**Dependence of the maximum zone-centre vibration frequency of AlAgS2 (P3m1) on the share of Al replaced by Ga**

To determine the share of Al replaced by Ga at which AlAgS2 (P3m1) attains a maximum zone-centre vibration frequency of 420 cm⁻¹, within 4 cm⁻¹, a series of PBEsol calculations was carried out in the unnamed code. Calculations are available only at 0, 33.3, 66.7 and 100 %, so the search is confined to these settings.

The search begins at 66.7 %, where the value is 391 cm⁻¹.

This is too low, and a single run does not show in which direction to move, so a second calculation is made at 100 %. It gives 368 cm⁻¹.

The straight line connecting the two latest results crosses the target at about 25 %, and the nearest available choice, 33.3 %, gives 418 cm⁻¹.

This is close enough to the target of 420 cm⁻¹, and the search ended after three runs.

A summary of every run described above, listed in chronological order, is provided in the table below.

| share replaced (%) | max. vibration at Γ (cm⁻¹) |
|---|---|
| 66.7 | 391 |
| 100 | 368 |
| 33.3 | 418 |